We search 10 crystals of three elements for an electronic permittivity of 8.85, within 0.20. Each candidate is calculated in turn with PBEsol in VASP 6.6.1.

The band gap of each candidate is known from earlier calculations. The values are listed below.

```json
[
  {"candidate": "ZrSiO4 (P-6m2)", "band gap (eV)": 5.0},
  {"candidate": "RbBiSe2 (R-3m)", "band gap (eV)": 1.0},
  {"candidate": "Mg3SeS2 (Cmcm)", "band gap (eV)": 3.0},
  {"candidate": "SrCdF4 (P4/nmm)", "band gap (eV)": 3.7},
  {"candidate": "VCu3Se4 (P-43m)", "band gap (eV)": 0.8},
  {"candidate": "Na3SbO4 (I-43m)", "band gap (eV)": 2.1},
  {"candidate": "InAsS4 (I-4)", "band gap (eV)": 1.7},
  {"candidate": "LaTaO4 (Cmmm)", "band gap (eV)": 2.3},
  {"candidate": "Sc3InO6 (Cm)", "band gap (eV)": 3.5},
  {"candidate": "PbZrO3 (P4mm)", "band gap (eV)": 2.1}
]
```

In earlier results for crystals of three elements, the band gap and the electronic permittivity mostly move in opposite directions. A larger band gap thus points to a lower electronic permittivity. This guides the choice.

First comes Mg3SeS2. Its result is 5.90. The value falls short of the target. A smaller band gap is called for. InAsS4 has 1.7 eV and gives 6.30. This is too low. So a crystal with a smaller band gap is next: VCu3Se4, with a band gap of 0.8 eV. It gives 8.77. The crystal matches the target within the tolerance. The search ends.